### Screening crystals that contain aluminium for a target mean nearest-neighbour distance

Target: a mean nearest-neighbour distance of 2.2146 Å, within 0.0200 Å, among 12 crystals that contain aluminium. Each candidate is calculated with PBEsol in CP2K 2026.2, one after the other. Already known for every candidate is the mean atomic mass, listed here:

\begin{tabular}{lr}
\hline
candidate & mean atomic mass (u) \\
\hline
Al2BAs2P (P3m1) & 40.93 \\
Hf3AlC2 (P6\_3/mmc) & 97.75 \\
Al3GaSb2As2 (Fmm2) & 68.00 \\
AlSb (zinc blende) & 74.37 \\
HfAl2MoO8 (Cm) & 38.03 \\
TiAlAu2 (Heusler) & 117.20 \\
Al2GaInAs3N (Amm2) & 59.66 \\
Al2GaIn3Sb6 (P3m1) & 99.89 \\
LuAl2 (cubic Laves) & 76.31 \\
AlGaAsP (R3m) & 50.65 \\
AlGaIn2As4 (P-42m) & 78.25 \\
LaSc2AlN4 (P2/m) & 38.98 \\
\hline
\end{tabular}

The choice of candidate follows a trend from earlier results for crystals that contain aluminium: where the mean atomic mass is higher, the mean nearest-neighbour distance is mostly larger as well.

1. The first run, for TiAlAu2, yields a mean nearest-neighbour distance of 2.7619 Å.
2. To lower the result, the search moves to a lower mean atomic mass, choosing Al3GaSb2As2 (68.00 u). Its result is 2.5501 Å.
3. Too high. The next candidate, LaSc2AlN4, has a lower mean atomic mass of 38.98 u and gives 2.2031 Å.

This crystal is the one that was looked for, and the search ends after three runs.